Selecting crystals that contain antimony by their basal-plane thermal expansion coefficient at 300 K

Calculations with PET-OMAD-S in UPET were used to find which of 12 crystals that contain antimony has a basal-plane thermal expansion coefficient at 300 K of 6.41 ×10⁻⁶/K, within 0.90 ×10⁻⁶/K. We calculated one candidate at a time.

Previous calculations give the bulk modulus of all candidates. They are summarised in the table that follows.

| candidate | structure | bulk modulus (GPa) |
|---|---|---|
| NaLi5Sb2 | P3m1 | 25.93 |
| Al2GaSb3 | P3m1 | 47.94 |
| Ga4SbAs3 | P3m1 | 58.43 |
| CaMg2Sb2 | P-3m1 | 39.82 |
| Al4SbAs3 | P3m1 | 61.79 |
| In2SbAs | P3m1 | 45.14 |
| KZnSb | P6_3/mmc | 27.44 |
| Al3Sb2P | P3m1 | 59.05 |
| LiSbTe2 | R-3m | 30.26 |
| Al2GaSb2P | P3m1 | 57.79 |
| In4SbAs3 | P3m1 | 49.35 |
| Al2SbP | R-3m | 79.76 |

For crystals that contain antimony, earlier results indicate that the basal-plane thermal expansion coefficient at 300 K is mostly smaller where the bulk modulus is higher. The choice of candidates follows this trend.

1. The first candidate was NaLi5Sb2, with a basal-plane thermal expansion coefficient at 300 K of 23.54 ×10⁻⁶/K.
2. To lower the result, the next candidate needed a higher bulk modulus. In4SbAs3, with 49.35 GPa, gave 5.92 ×10⁻⁶/K.

It is therefore the crystal that was looked for. The search required two runs.